We look for the strain along [010] under uniaxial stress that brings the band gap of LuYSi2O7 (C2) to 6.76 eV, allowing a deviation of 0.01 eV. Each run uses HSE06@PBE in GPAW 26.7.0. The structures used here come from an earlier relaxation with PBEsol. We are restricted to runs at 0, +0.75, +1.5 and +2.25 %.

The first run, at 0 %, gives 6.80 eV. Next comes +0.75 %, which gives 6.76 eV. It is chosen because the first run, made at the extreme setting, gave a value that was too high, so only settings on the opposite side are left to try. The search is therefore complete after two runs, with the result within the tolerance.